Among 13 crystals that contain cadmium, we look for one with a volume per atom of 26.7 Å³ within 0.6 Å³, calculating candidates one at a time with PBE+U in VASP. The table gives the known mean atomic mass of each candidate.

\begin{tabular}{lr}
\hline
candidate & mean atomic mass (u) \\
\hline
Eu2Cd2As3 (C2/m) & 108 \\
LiV4Cd3O12 (R-3) & 37 \\
K4CdFe3F12 (R-3m) & 33 \\
Cd3Ni9O16 (C2) & 40 \\
Rb4Mn3CdF12 (Cmmm) & 42 \\
GdMg2Cd2Pt (P-62m) & 104 \\
Gd5Cd2Sb6 (Pbam) & 134 \\
Rb4MnCd3F12 (R-3m) & 48 \\
V2CdPb2O8 (P2\_1/m) & 58 \\
Na2CrCdF7 (Ima2) & 31 \\
Eu2Zn11Cd6 (R-3m) & 89 \\
GaCd2FeO5 (Cc) & 48 \\
Cd4NiO5 (R-3m) & 59 \\
\hline
\end{tabular}

Previous results for crystals that contain cadmium link a higher mean atomic mass mostly to a larger volume per atom, and the choice is based on this.

First, Cd4NiO5 is calculated, giving 12.8 Å³. This is too low, so a crystal with a higher mean atomic mass follows: Gd5Cd2Sb6 (134 u), which gives 29.2 Å³. The value exceeds the target, so Eu2Cd2As3, with a lower mean atomic mass of 108 u, comes next and gives 26.4 Å³. This result is within tolerance of the target, so this is the crystal sought.